Our task concerns TiN (rock salt). We look for the strain along [001] under uniaxial stress at which its density is 5.42 g/cm³, within 0.01 g/cm³. The calculations use PBE+D3(BJ)-ATM and run in the unnamed code. Keep in mind that only a few settings are available. They are -2, -1, 0, +1 and +2 %.

We begin at 0 %. The first run gives 5.49 g/cm³.

The current value is too high. Here the physics helps, since stretching a crystal usually lowers its density. The next setting is therefore +2 %. It gives 5.42 g/cm³.

With 5.42 g/cm³ at +2 %, we are within the tolerance. So +2 % is our result. The search needed two runs.